Among 8 crystals that contain sulfur, we look for one whose effective hole mass comes to 0.83 mₑ, with a tolerance of 0.02 mₑ. We compute the effective hole mass candidate by candidate, using optB88-vdW in CP2K 2026.2. We first relax all structures with r2SCAN and then carry out the calculations on them.

From earlier calculations, I already know the band gap of every candidate:

| candidate | band gap (eV) |
|---|---|
| Zn2Cd3Se2S3 (Cm) | 0.94 |
| SrS2 (I4/mmm) | 1.56 |
| HfSnS4 (Imma) | 0.37 |
| MgZn4Hg3S8 (R3m) | 0.76 |
| Sc2GeS4 (I-4m2) | 0.59 |
| SrSeS (Cmme) | 0.95 |
| Mg3Zn4HgS8 (R3m) | 1.74 |
| Cd2Bi2S4IBr (Cm) | 1.76 |

To choose the next candidate, I rely on earlier results for crystals that contain sulfur: those with a larger band gap mostly have a larger effective hole mass. Our first calculation treats SrSeS and gives an effective hole mass of 0.79 mₑ. The value falls short of the target. We therefore try SrS2, which has a larger band gap of 1.56 eV, and obtain 0.84 mₑ. The result falls within the tolerance, so this is the crystal the search is after.